Here I look among 9 crystals that contain tungsten for one with a density of states near the Fermi level of 0.777 states/eV per atom within 0.020 states/eV per atom, calculating each candidate in turn with PBEsol in PySCF 2.15.1. All structures were first relaxed with PBE, and I used them as they were. I use the known mean atomic mass of the candidates, given in the following table.

```
candidate,mean atomic mass (u)
HfWN2 (P-6m2),97.59
Ba2TiWO6 (P4/mmm),60.24
TaW (P2/m),182.39
WMoSb2 (P-6m2),130.83
WMo (Imma),139.90
NbW (CsCl type),138.37
TaW (Cmmm),182.39
W3Si4Ge2 (Fmm2),89.90
NbW (Cmme),138.37
```

Earlier results for crystals that contain tungsten show that those with a higher mean atomic mass mostly have a higher density of states near the Fermi level. I use this to choose the next candidate.

For W3Si4Ge2, my first candidate, I obtain 0.148 states/eV per atom.

The value is too low, so the next candidate is TaW (P2/m), with a higher mean atomic mass of 182.39 u. It yields 0.770 states/eV per atom.

With this I have found the crystal for the target of 0.777 states/eV per atom after two runs.